## The lattice parameter a of AlPb2BiO6 (Fm-3m) as a function of pressure

Problem: determine the pressure that gives AlPb2BiO6 (Fm-3m) a lattice parameter a of 7.9237 Å ± 0.0090 Å. Method: PBEsol, as run in VASP 6.6.1. For this question, the available settings are 0, 4, 8 and 12 GPa only.

At 0 GPa, the starting point, the result is 7.9877 Å. The current value is too high, and pressure usually shortens the lattice parameters. Accordingly, 8 GPa is chosen next. It gives 7.8640 Å. The last two results, joined by a straight line, meet the target at about 4.1 GPa. At 4 GPa, the available setting closest to this, the result is 7.9222 Å. The target is reached within the tolerance after three runs, and the search ends here.